Which of these 13 crystals of space group Cm has a band gap of 1.56 eV, within 0.10 eV? The band gap is calculated with HSE06@PBE in GPAW, one candidate at a time. For the structures, we relied on a prior relaxation with PBE. The mean atomic mass is already known for every candidate and is listed below.

| candidate | mean atomic mass (u) |
|---|---|
| Mg3HgSe2S2 | 61.9 |
| Mg2Cd3Te4S | 92.8 |
| SiGe2SnS5 | 50.3 |
| Al5GaP5N | 31.1 |
| LaY2AlO6 | 44.0 |
| Al7InAs3P5 | 42.7 |
| Cd3Pb2TeSe4 | 119.5 |
| Ca2Mg4Bi3Sb | 92.6 |
| AlGa3InN5 | 42.1 |
| KNaPt4Se3S3 | 98.0 |
| AlGa2BN4 | 29.2 |
| Al3GaO6 | 24.7 |
| Y2AlBN4 | 34.0 |

In earlier results for crystals of space group Cm, the ones with a higher mean atomic mass have mostly had a smaller band gap. We use this to pick the next candidate.

Starting with KNaPt4Se3S3, we get 1.74 eV. Too high. We move to a higher mean atomic mass and try Cd3Pb2TeSe4 (119.5 u), which gives 1.59 eV. That matches the target of 1.56 eV, so the search ends here.